**Which biaxial strain in the (0001) plane gives the target volume per atom for Ti3Ta2Nb3C4 (P3m1)**

To find out which biaxial strain in the (0001) plane brought the volume per atom of Ti3Ta2Nb3C4 (P3m1) to 13.9 Å³ (within 0.1 Å³), I did a series of calculations in VASP 6.6.1 with r2SCAN. The set of settings open to calculation was 0, +1.2, +2.4 and +3.6 %, and nothing else.

The starting point was 0 %, and the run there gave 13.6 Å³. Since stretching a crystal usually gives it more volume and the current value was too low, the next run went to +2.4 %. That run gave 14.2 Å³. A straight line through the last two runs reached the target at about +1.2 %. The nearest available setting was +1.2 %, which gave 13.9 Å³. That met the target: at +1.2 % the value was 13.9 Å³, against 13.9 Å³, after three runs in total.